## The pressure at which AuSb2 (Pa-3) attains a prescribed maximum zone-centre phonon frequency without LO shift

This search seeks the pressure for which the maximum zone-centre phonon frequency without LO shift of AuSb2 (Pa-3) equals 176 cm⁻¹ within 2 cm⁻¹. All runs are PET-OMAD-S calculations in UPET. Only the settings 0, 2, 4 and 8 GPa are available for calculation.

The search starts at 0 GPa, which gives 158 cm⁻¹.

At the starting setting, which lies at one end of the range, the value came out too low. All remaining candidates lie on one side of this setting. Of these, 2 GPa was run next. Its result is 167 cm⁻¹.

The last two runs, joined by a straight line, point to about 4.0 GPa. The closest available setting, 4 GPa, gives 175 cm⁻¹.

This result matches the target of 176 cm⁻¹ within the tolerance. The search ends here, after three runs.